Among 10 crystals that contain indium, a crystal with a band gap of 1.1 eV, within 0.1 eV, is sought. Calculations with WC in SIESTA are carried out for one candidate after another. Relaxation of the crystal structures had been carried out with PBEsol in advance.

For all candidates, the mean atomic mass is known beforehand. The values are listed below.

\begin{tabular}{lr}
\hline
candidate & mean atomic mass (u) \\
\hline
In2AuSb2 (P-1) & 134.03 \\
Sc2InN3 (Immm) & 41.13 \\
CsKInAgCl6 (P4/nmm) & 60.74 \\
Na5InS4 (P2\_1/m) & 35.80 \\
Sc5InN6 (P2/m) & 35.30 \\
MgNb6In (P-4m2) & 87.07 \\
AlInBN3 (P2\_1) & 32.44 \\
MgNb6In (Pm-3) & 87.07 \\
Al2InN3 (P3m1) & 35.13 \\
GaInN2 (R-3m) & 53.14 \\
\hline
\end{tabular}

In the earlier results for crystals that contain indium, the band gap was mostly smaller for crystals whose mean atomic mass is higher. This trend guided the order in which candidates were examined.

The first candidate is GaInN2, and its band gap comes out as 0.4 eV. A crystal with a lower mean atomic mass is required, as the last value is too low. AlInBN3, whose mean atomic mass is 32.44 u, yields 2.5 eV. The straight line through the two latest results indicates a mean atomic mass of about 46.24 u. Among those left, Sc2InN3, at 41.13 u, is nearest. It yields 1.1 eV. The target of 1.1 eV is matched within the tolerance by this crystal, and the search was closed after three runs.